Which of 11 films with (11-20) faces has an ionisation energy of 5.68 eV, within 0.05 eV? The ionisation energy is determined for one candidate at a time with VASP using PBE.

Previous calculations have established the band gap for each candidate, and the table that follows gathers these results.

| candidate | crystal structure | film | band gap (eV) |
|---|---|---|---|
| Al4GaAs4P(11-20) | R3m | 6.0 Å | 0.38 |
| Zn5Te3Se2(11-20) | R3m | 4.3 Å | 2.33 |
| Na3Ag2Cl5(11-20) | R-3m | 8.1 Å | 2.66 |
| BiSb(11-20) | R3m | 11.2 Å | 0.15 |
| MgZn2O3(11-20) | P3m1 | 4.9 Å | 1.91 |
| MnCdTe2(11-20) | R3m | 6.9 Å | 0.28 |
| ScAlO3(11-20) | R-3 | 10.2 Å | 3.51 |
| HgCdTe2(11-20) | – | 7 Å, Te at the surface | 0.99 |
| Pb3TeSeS(11-20) | P3m1 | 8.9 Å | 1.22 |
| Al3As2P(11-20) | P3m1 | 6.0 Å | 0.35 |
| ScInCu2O4(11-20) | P-3m1 | 8.3 Å | 0.48 |

Among films with (11-20) faces, earlier results indicate that a larger band gap mostly goes together with a higher ionisation energy, which served as a guide in selecting the next candidate. Beginning with Zn5Te3Se2(11-20), one obtains an ionisation energy of 5.56 eV. The value lies below the target, which points to a candidate whose band gap is larger. For Na3Ag2Cl5(11-20), with 2.66 eV, the result is 5.70 eV. As this result meets the target within the tolerance, this crystal is the one being looked for, and the search was complete after two runs.